For SiGe (Cm) we set out to find the strain along [100] under uniaxial stress at which its uniaxial stress reaches 1.69 GPa, within 0.30 GPa, by calculation with Tersoff in LAMMPS. Our runs are restricted to -3, -1.5, +1.5 and +3 %, which means any answer must come from among these points.

The first run, at -1.5 %, gave -1.64 GPa.

The value obtained so far was too low, and since more stretching needs more tensile stress, the search moved to +1.5 %, which gave 1.69 GPa.

Since this is within the tolerance, the search was complete.